Calculations with PET-OMAD-S in UPET were used to find the share of Nb replaced by Ta at which Nb (bcc) attains a bulk modulus of 147.97 GPa, within 1.00 GPa. Only the values 0, 25, 50, 75 and 100 % can be sampled in the calculations.

The search was begun at 25 %, where 153.50 GPa was obtained. As the value was too high and the direction of change was not yet known, a second run was made at 50 %. It gave 159.65 GPa. By a linear estimate, the target is reached at about 3 %. The run at the nearest setting, 0 %, yielded 147.42 GPa. As this falls within the tolerance, no further settings were examined.